The transverse strain of Al3SbAs2 (I-4m2) is to reach -0.484 % within 0.050 %. The strain along [001] under uniaxial stress needed is found by calculations with r2SCAN in GPAW. Runs are possible only at -1.5, -0.75, +0.75 and +1.5 %.

Starting at -1.5 %, the result is 0.494 %.

Current value: too high. Because a crystal that is stretched in one direction usually shrinks across it, the search moves to +0.75 % and obtains -0.237 %.

By a straight line through the last two runs, the target lies at about +1.51 %. Run at +1.5 %, the nearest available: -0.470 %.

The search is complete after three runs, as this result lies within tolerance.